### Selecting among crystals of space group P3m1 a crystal with a prescribed longitudinal speed of sound

Using SevenNet-l3i5 in SevenNet, the longitudinal speed of sound is calculated for one candidate after another, in order to find which of 14 crystals of space group P3m1 reaches 3.6 km/s within 0.1 km/s.

Earlier calculations provide the volume per atom for every candidate, as shown below.

```
candidate    volume per atom (Å³)
Co2RhRu                      12.7
Si7Sn9                       28.7
MgZn2CdO4                    13.4
AlCoCuIr                     13.0
Si5SnPbC5                    13.7
YScInN3                      13.1
SiGe2Sn3                     28.8
AlInBiP                      30.2
ZrHfTiN3                     11.2
AlGa3In2Sb6                  32.2
YScAlN3                      11.6
YScGaN3                      12.1
Zn5Cd3S8                     22.4
Si2GeSn3                     28.3
```

The choice is guided by earlier results for crystals of space group P3m1: where the volume per atom is larger, the longitudinal speed of sound mostly takes a smaller value.

The first candidate is SiGe2Sn3, whose longitudinal speed of sound comes out as 3.9 km/s. The result lies above the target. The next choice is therefore AlInBiP, whose volume per atom of 30.2 Å³ is larger. Its result is 3.6 km/s. This crystal therefore satisfies the condition, and the search ends after two runs.